# Finding the thickness of a hydrogen-capped film with (10-10) faces at which Ge (P6_3/mmc) reaches a given ionisation energy

The ionisation energy of Ge (P6_3/mmc) depends on the thickness of a hydrogen-capped film with (10-10) faces. We seek the setting that gives 4.42 eV, within 0.03 eV, using calculations with PBEsol in GPAW. The search is restricted to the settings at which runs can be performed, namely 3.5, 6.9, 10.4 and 13.9 Å.

A first calculation at 10.4 Å gives a value of 4.28 eV.

Because the value is too low and its dependence on the setting is not yet known, a second run follows at 6.9 Å. It gives 4.44 eV. This value is close enough to 4.42 eV, and the search is complete after two runs.